Tuning the volume per atom of AlInBi2 (P-4m2) by biaxial strain in the (001) plane

Calculations with rSCAN in VASP 6.6.1 were used to locate the biaxial strain in the (001) plane at which the volume per atom of AlInBi2 (P-4m2) came to 35.6 Å³, within 0.1 Å³. Only the settings 0, +0.8, +1.6 and +2.4 % were available for the calculations.

The first run, at +2.4 %, gave 36.3 Å³. Because stretching a crystal usually gives it more volume and the last result was too high, the search proceeded to +1.6 %. This run gave 36.1 Å³. A straight line through the last two runs reached the target at about -0.40 %. The nearest available setting, 0 %, gave 35.6 Å³. This value fell within the tolerance, so the search was concluded after three runs.

All runs described above are listed below in the order in which they were carried out.

```
strain (%)  volume per atom (Å³)
2.4                         36.3
1.6                         36.1
0                           35.6
```